The search covers 14 films that contain sulfur, looking for an ionisation energy of 6.13 eV within 0.06 eV. I calculated the ionisation energy for one candidate at a time, with PBEsol in VASP 6.6.1. Here is the band gap of each candidate, taken from earlier calculations:

| candidate | crystal structure | film | band gap (eV) |
|---|---|---|---|
| Be3CdSeS3(11-20) | R3m | 7.2 Å | 2.259 |
| Zn3Se2S(10-10) | – | 10 Å, S at the surface | 1.844 |
| Cd3Hg3TeSe2S3(10-10) | P31m | 6.4 Å | 1.484 |
| KLiZnS2(100) | I-4m2 | 7.8 Å | 2.637 |
| AlAgSeS(010) | Cc | 4.1 Å | 2.538 |
| MgPb3S4(10-10) | R-3m | 3.5 Å | 0.173 |
| Hg5Te2Se2S(11-20) | R3m | 4.4 Å | 1.199 |
| MgHg2Te2S(11-20) | P3m1 | 6.7 Å | 1.087 |
| LiSbS2(001) | C2/c | 5.5 Å | 0.686 |
| ZrHfS4(010) | P2_1/m | 3.8 Å | 1.760 |
| CuAgS(010) | Pnma | 7.9 Å | 1.385 |
| HfSnS4(010) | Pc | 12.6 Å | 0.701 |
| Mg3Se2S(010) | Cmc2_1 | 7.2 Å | 2.857 |
| Al2In2S5O(100) | C2 | 13.6 Å | 0.941 |

The choice is guided by earlier results for films that contain sulfur: in those, a larger band gap mostly came with a higher ionisation energy.

The search begins with CuAgS(010). Its ionisation energy is 5.51 eV. The value is too low. Going to a larger band gap leads to AlAgSeS(010) at 2.538 eV, which gives 6.14 eV. This is close enough to the target of 6.13 eV, so the search ends here, after two runs.